I looked for the biaxial strain in the (001) plane at which the mean nearest-neighbour distance of TiCo3Rh3Mo (P4mm) reaches 2.5398 Å, within 0.0005 Å, by calculating it with PBEsol in the unnamed plane-wave code. Only -0.8, 0, +0.8 and +1.6 % can be used as settings.

At +0.8 %, the first calculation yields 2.5385 Å.

I found the value to be too low. As stretching a crystal usually moves its atoms apart, the next setting to try was +1.6 %, and it gave 2.5399 Å. This is within the tolerance of the target, so I stopped the search here.